## Screening crystals of space group I4/mcm for a target band gap

Out of 11 crystals of space group I4/mcm, one is sought whose band gap equals 3.071 eV within 0.200 eV. The band gap is computed candidate by candidate with LAK in VASP 6.6.1. Before these calculations, all structures had been relaxed with PBEsol.

The mean atomic mass is already known for every candidate. The table below lists it.

```
candidate,mean atomic mass (u)
LaAlO3,42.8
Zr2Fe,79.4
Ta2Be,123.6
ScAlO3,24.0
KAuF4,52.0
Nb2B,65.5
AlInO3,38.0
GaTlTe2,132.3
YAlO3,32.8
SrTiO3,36.7
RuPbO3,71.3
```

Earlier work on crystals of space group I4/mcm links the mean atomic mass to the band gap inversely. Where the mean atomic mass is higher, the band gap mostly falls. This guides the selection. For the first candidate, Ta2Be, the band gap is 0.000 eV. The result is below the target. Moving to a lower mean atomic mass leads to Nb2B, whose mean atomic mass is 65.5 u. The calculation gives 0.000 eV. This result is too low. A crystal with a lower mean atomic mass is taken next. This is ScAlO3, with a mean atomic mass of 24.0 u, and it gives 3.305 eV. A linear estimate based on the two most recent results suggests a mean atomic mass of about 26.9 u. The nearest remaining crystal is YAlO3, whose mean atomic mass is 32.8 u. It gives 4.367 eV. With YAlO3, the value moved away from the target instead of toward it. The mean atomic mass does not account for everything. The search is continued. Since the result is too high, a candidate with a higher mean atomic mass is chosen. KAuF4 has a mean atomic mass of 52.0 u and gives 2.975 eV. With this result the sought crystal is found. The search is complete.